### Looking for the uniaxial strain along z that gives WSe2 (P6_3/mmc) the wanted width of the top valence band

Task: tune the uniaxial strain along z until WSe2 (P6_3/mmc) has a width of the top valence band of 1.61 eV, within 0.01 eV. All runs are PBEsol in the unnamed code. The available settings are limited to 0, +0.6, +1.2, +1.8, +2.4 and +3 %, and the answer must be sought among these.

At 0 % the first run comes out at 1.64 eV. Since the first run already used an extreme setting and its value was too high, the search can only move one way. +0.6 % is next and gives 1.61 eV. This falls within the tolerance of the target, and the search ends after two runs.